This section searches 10 crystals of space group R32 that contain oxygen for a mean nearest-neighbour distance of 1.90 Å, with a tolerance of 0.01 Å. We compute the mean nearest-neighbour distance of one candidate after another with AM05 in SIESTA 5.4.2. We know the mean atomic mass of all candidates in advance, as the table below shows.

| candidate | mean atomic mass (u) |
|---|---|
| LiCuRu2O6 | 37 |
| CdSiO3 | 38 |
| LiCuOs2O6 | 55 |
| CdSnO3 | 56 |
| RbZn2BCl2O3 | 38 |
| YScAl2O6 | 28 |
| LiFe2CuO6 | 28 |
| RbZn2BBr2O3 | 48 |
| RbZn2BH2O3 | 31 |
| NaLiBi2O6 | 54 |

Earlier calculations on crystals of space group R32 that contain oxygen reveal a trend: the crystals with a higher mean atomic mass mostly show a larger mean nearest-neighbour distance as well. The search follows this trend.

For NaLiBi2O6, our first candidate, the calculation yields 2.12 Å. We are above the target and move to LiCuRu2O6, whose mean atomic mass of 37 u is lower. This gives 1.91 Å. The crystal therefore satisfies the condition, and the search stops here.